LuYO3 (R3c): strain along [11-20] under uniaxial stress required for a given uniaxial stress

The question was at which strain along [11-20] under uniaxial stress the uniaxial stress of LuYO3 (R3c) would be 2.01 GPa, with a tolerance of 0.30 GPa. It was answered by runs with PET-MAD-S 1.6+D3(BJ) in UPET 0.3.1. Only the settings -1.5, -0.75, +0.75 and +1.5 % were open to calculation.

Starting at +0.75 %, the calculation returned 1.45 GPa. The result up to this point was too low. Because more stretching needs more tensile stress, the setting was changed to +1.5 %. This gave 2.93 GPa. The results for the neighbouring settings +0.75 % and +1.5 % lay on either side of 2.01 GPa, and both were outside the tolerance. The closest was 1.45 GPa, obtained with +0.75 %. Interpolating linearly between the two results gave about +1.03 % for the target.